Goal: a maximum zone-centre phonon frequency without LO shift of 318.9 cm⁻¹, within 10.0 cm⁻¹, among 10 crystals that contain tungsten. One candidate per run, calculated with PBEsol in the unnamed code. Known mean atomic mass for all candidates:

| candidate | mean atomic mass (u) |
|---|---|
| Ta5W4Mo (P4/mmm) | 174 |
| Ti2TaNbW4 (P2/m) | 138 |
| TaWMo4 (Cmmm) | 125 |
| W3Mo2C5 (P-6m2) | 80 |
| Ti3W5 (R32) | 133 |
| Ti4W5 (P-3m1) | 123 |
| BaWS4 (I4_1/a) | 75 |
| TiAlWMo (F-43m) | 89 |
| Ti5Ru4W (P4/mmm) | 83 |
| AlW2N (P6_3/mmc) | 102 |

In earlier results on crystals that contain tungsten, mean atomic masses and maximum zone-centre phonon frequencies without LO shift mostly move in opposite directions, a higher mean atomic mass going with a lower maximum zone-centre phonon frequency without LO shift. The search relies on this.

The search starts with Ta5W4Mo, whose maximum zone-centre phonon frequency without LO shift comes out as 230.8 cm⁻¹. Next, with a lower mean atomic mass: Ti2TaNbW4 (138 u), giving 271.4 cm⁻¹. Linear estimate: mean atomic mass of about 96 u. Nearest remaining candidate: AlW2N (102 u), giving 610.2 cm⁻¹. A straight line through the last two results puts the target at a mean atomic mass of about 133 u. Of the remaining candidates, Ti3W5 comes nearest (133 u) and gives 319.3 cm⁻¹. This crystal is the one sought, and the search ends.